Candidates: 14 antimony-doped crystals. Target substitution energy: 2.82 eV, within 0.20 eV. Method: PBE+D3(BJ) in GPAW, one candidate at a time.

Earlier calculations supply the change in volume per atom for each candidate. The table below gives them.

| candidate | crystal structure | defect | change in volume (%) |
|---|---|---|---|
| MoSnSe2S2 | P3m1 | Sb-doped, cell of 24 atoms | 1.98 |
| MoTeSe | P-6m2 | Sb-doped, cell of 24 atoms | −0.13 |
| NbMo3SeS7 | P3m1 | Sb-doped, cell of 36 atoms | 1.05 |
| Nb4TeSe7 | P3m1 | Sb-doped, cell of 36 atoms | 2.23 |
| MoSeS | P3m1 | Sb-doped, cell of 36 atoms | 1.94 |
| TaW3Te2S6 | P3m1 | Sb-doped, cell of 36 atoms | −0.41 |
| Hf3Se2S4 | P-3m1 | Sb-doped, cell of 36 atoms | 0.40 |
| WMoSe4 | C2/m | Sb-doped, cell of 24 atoms | 4.19 |
| HfS2 | CdI2 type | Sb-doped, +3% biaxial strain in the (0001) plane, cell of 27 atoms | −0.98 |
| GaIn3Se3S | P3m1 | Sb-doped, cell of 32 atoms | 0.80 |
| ZrHfS4 | P2/m | Sb-doped, cell of 24 atoms | 0.90 |
| Se | P3_121 | Sb-doped, cell of 27 atoms | −0.47 |
| WMo3S8 | P-6m2 | Sb-doped, cell of 48 atoms | 1.60 |
| W2Mo2Se3S5 | P3m1 | Sb-doped, cell of 36 atoms | 1.09 |

Earlier results for antimony-doped crystals show a trend. Those with a larger change in volume per atom mostly have a higher substitution energy. This guides the choice.

The first candidate is Sb-doped Hf3Se2S4. Its substitution energy comes out at 2.41 eV. That is too low. The next candidate has a larger change in volume per atom: Sb-doped GaIn3Se3S, at 0.80 %. It gives 1.66 eV. The rule of thumb fails for Sb-doped GaIn3Se3S. The result moved away from the target. The change in volume per atom is only a partial guide. To raise the result, the search moves to a larger change in volume per atom, choosing Sb-doped MoSeS (1.94 %). Its result is 4.73 eV. A straight line through the last two results puts the target at a change in volume per atom of about 1.23 %. Of the remaining candidates, Sb-doped W2Mo2Se3S5 comes nearest, at 1.09 %. It gives 2.75 eV. Sb-doped W2Mo2Se3S5 gives 2.75 eV. This meets the target, after four runs.